Goal: find the pressure at which CO2 (rutile) has a density of 2.21 g/cm³ (±0.02 g/cm³). All runs used r2SCAN+rVV10 in VASP. Runs are only available at 0, 1, 2 and 4 GPa.

First run at 0 GPa, result 1.86 g/cm³. Since pressure raises the density and the value so far is too low, 1 GPa is the next setting to try. It gives 1.98 g/cm³. A linear estimate from the last two runs points to about 2.9 GPa, so I ran the nearest setting, 2 GPa: 2.07 g/cm³. Drawing a straight line through the last two results gives about 3.6 GPa. At 4 GPa, the closest setting, the result is 2.21 g/cm³. That meets the target of 2.21 g/cm³ within the tolerance, so no further runs are needed.